This search covers 14 crystals of space group Cm, and the aim is a band gap of 1.399 eV within 0.050 eV. Candidates are calculated one by one with rev-vdW-DF2 in VASP. For each candidate, the formation energy is already known from earlier calculations:

| candidate | formation energy (eV/atom) |
|---|---|
| ScGeSbTe4 | -0.4837 |
| HfSn2SeS5 | -0.8338 |
| Al3Sb3As4P2 | -0.1594 |
| Hf4Se3S5 | -1.5846 |
| Bi3SbTe4S2 | -0.2681 |
| ZnSn7Se8 | -0.4305 |
| W2SnSe2S4 | -0.5010 |
| GeSn2Se3S3 | -0.3316 |
| Re4Se5S3 | -0.2875 |
| MgSn3O4 | -1.5907 |
| Sn3PbO4 | -1.3066 |
| Mo4Te5Se3 | -0.3948 |
| AlB4P2N3 | -0.5313 |
| Ge3Sn5O8 | -1.2636 |

Among crystals of space group Cm, a higher formation energy has mostly gone with a smaller band gap in earlier results. The choice of candidates follows this trend. First in line is Mo4Te5Se3, whose band gap is 0.523 eV. With the result too low, Sn3PbO4 is chosen for its lower formation energy of -1.3066 eV/atom. It yields 1.365 eV. Here the search stops, since this crystal meets the target within the tolerance.